The question is which of 8 crystals that contain zirconium has a maximum zone-centre phonon frequency without LO shift of 786.91 cm⁻¹, within 20.00 cm⁻¹. The maximum zone-centre phonon frequency without LO shift is calculated with MACE-MPA-0 in MACE 0.3.16, one candidate at a time.

The table gives the known mean atomic mass of every candidate.

| candidate | structure | mean atomic mass (u) |
|---|---|---|
| ZrNbC2 | P-3m1 | 52.04 |
| Zr4Ti3N7 | C2/m | 43.32 |
| ZrInNi2 | P6_3/mmc | 80.86 |
| Zr4CoAg | I422 | 88.62 |
| Zr2WC3 | I4/mmm | 67.05 |
| BaSrZr2O6 | Pm | 50.34 |
| ZrNbSiO6 | P3m1 | 34.25 |
| ZrTi2Pb3O9 | Cmmm | 63.50 |

Within crystals that contain zirconium, those with a higher mean atomic mass have mostly shown a lower maximum zone-centre phonon frequency without LO shift in earlier results, and the selection follows this rule.

The search opens with Zr4Ti3N7, at 517.49 cm⁻¹. A value that is too low calls for a lower mean atomic mass, so ZrNbSiO6, whose mean atomic mass is 34.25 u, is calculated next, giving 777.53 cm⁻¹. With this result the crystal sought is found, and no further candidates are examined.